The aim here is to find at which pressure the density of GaTe (P6_3/mmc) comes to 6.252 g/cm³, within 0.050 g/cm³. I answer this with r2SCAN+D3(BJ) calculations in GPAW. Calculations can be carried out only at the following settings: 0, 2, 4, 6 and 8 GPa.

The first run, at 0 GPa, gave 5.412 g/cm³. It is known that pressure raises the density. As my value so far was too low, I moved to 4 GPa, where the calculation gave 6.028 g/cm³. A straight line through the last two runs reaches the target at about 5.5 GPa. The nearest available setting is 6 GPa, which gave 6.245 g/cm³. This is close enough to 6.252 g/cm³ to fall within the tolerance, so no further runs were needed.